Task: find which of 9 crystals of space group I4/mmm has a minimum optical phonon frequency of 106.84 cm⁻¹, within 1.00 cm⁻¹. Minimum optical phonon frequency is calculated one candidate at a time with EAM in LAMMPS 22 Jul 2025.

For each candidate, the volume per atom is available from earlier calculations. The values are as follows.

| candidate | volume per atom (Å³) |
|---|---|
| Ti2TaW5 | 16.46 |
| Co4Cu3Ag | 12.25 |
| TaW2Mo2 | 16.16 |
| Ni2Pt | 11.83 |
| Cu8Pt | 11.67 |
| CuAg3 | 16.02 |
| Ti3Co4 | 13.71 |
| Cu3Pt2 | 12.92 |
| Fe2CoNi | 11.37 |

Earlier results for crystals of space group I4/mmm show that those with a larger volume per atom mostly have a lower minimum optical phonon frequency. This guides the choice of the next candidate. First run: Cu8Pt, giving 114.18 cm⁻¹. To bring the value down, Co4Cu3Ag (volume per atom 12.25 Å³, so larger) is tried: 106.06 cm⁻¹. With this result inside the tolerance, this crystal is the answer. The search ends.